A search through crystals that contain tantalum for a wanted value of density

The task is to find, among 13 crystals that contain tantalum, one whose density is 10.363 g/cm³ to within 0.400 g/cm³. Each candidate is calculated in turn with PET-MAD-S 1.6 in UPET 0.3.1.

We already know the mean atomic mass of all candidates:

| candidate | mean atomic mass (u) |
|---|---|
| TaW2 (Fmmm) | 183 |
| ZrTaGe2 (Immm) | 104 |
| Ta2Nb3C2N3 (Amm2) | 71 |
| TaWCN (Pmm2) | 98 |
| ZrTa3Si4 (Pmm2) | 93 |
| TaVSb2O10 (Amm2) | 45 |
| Ta2NbC3 (P-3m1) | 82 |
| KTaCu2Se4 (Ama2) | 83 |
| Ta2NbN3 (Imm2) | 83 |
| HfTiTaN3 (P3m1) | 75 |
| TiTa (P4/nmm) | 114 |
| Ta2W2CN (P2/m) | 126 |
| Ta2NbV3N6 (P-6) | 58 |

For crystals that contain tantalum, earlier results suggest that the density tends to be higher when the mean atomic mass is higher. We let this guide the search.

The first candidate is HfTiTaN3, and its density comes out as 11.697 g/cm³.

This is too high, so we turn to a crystal with a lower mean atomic mass: Ta2Nb3C2N3, with 71 u. It gives 10.542 g/cm³.

We have found the crystal we were looking for, which ends the search.